### SiGe (Cm) and biaxial strain in the (001) plane: a step-by-step search for a wanted volume per atom

Suppose we want the volume per atom of SiGe (Cm) to be 21.04 Å³, within 0.05 Å³. At which biaxial strain in the (001) plane does this happen? We find out through calculations with Tersoff, run in LAMMPS 22 Jul 2025. Only -1.6, -0.8, 0, +0.8 and +1.6 % are available as settings for the runs, and any answer must be chosen from among them.

The first run is made at 0 % and gives a value of 21.27 Å³.
Since the result so far is too high and since stretching a crystal usually gives it more volume, the sensible next step is −0.8 %. Running it gives 21.01 Å³.
This is close enough to 21.04 Å³ to count as a match, so no further runs are needed. In total we made two runs.